Setting the band gap of RuO4 (C2/c) by way of the pressure

At which pressure does the band gap of RuO4 (C2/c) reach 2.317 eV, within 0.020 eV? Calculations with r2SCAN+D3(BJ) in VASP 6.6.1 should answer this. Keep in mind that runs are restricted to 0, 2, 4 and 6 GPa.

The search begins at 0 GPa, with a result of 2.581 eV. We started at the end of the range, and the result came out too high. That leaves settings on one side only. Next is 2 GPa, which gives 2.443 eV. Drawing a straight line through the last two results gives roughly 3.8 GPa. The nearest setting we can use is 4 GPa, and it gives 2.346 eV. That was the right way, though not far enough. A run further on, at 6 GPa, gives 2.267 eV. The search ends without a match. The target of 2.317 eV falls between the results for 4 GPa and 6 GPa, two neighbouring settings, and neither result is close enough. 4 GPa comes nearest with 2.346 eV. Interpolating linearly puts the target at about 4.7 GPa.

Here are the runs from this text, listed in order.

```
pressure (GPa)  band gap (eV)
0                       2.581
2                       2.443
4                       2.346
6                       2.267
```